# Determination of the pressure required for a target lattice parameter a in Ti6GaSb (P-6m2)

The pressure at which the lattice parameter a of Ti6GaSb (P-6m2) reaches 5.7315 Å, within 0.0070 Å, was determined from PET-OMat-S calculations performed with UPET 0.3.1. The search is limited to the values 0, 2.5, 5, 7.5 and 10 GPa, at which calculations can be performed.

A first run at 0 GPa gave 5.8026 Å. The value obtained so far was too high. Since pressure usually shortens the lattice parameters, the search moved to 2.5 GPa, which gave 5.7609 Å. A linear estimate from the previous two runs suggests 4.3 GPa. Accordingly, 5 GPa was chosen as the nearest available setting, yielding 5.7273 Å. The deviation from the target of 5.7315 Å is smaller than the tolerance, and the search was stopped at this point.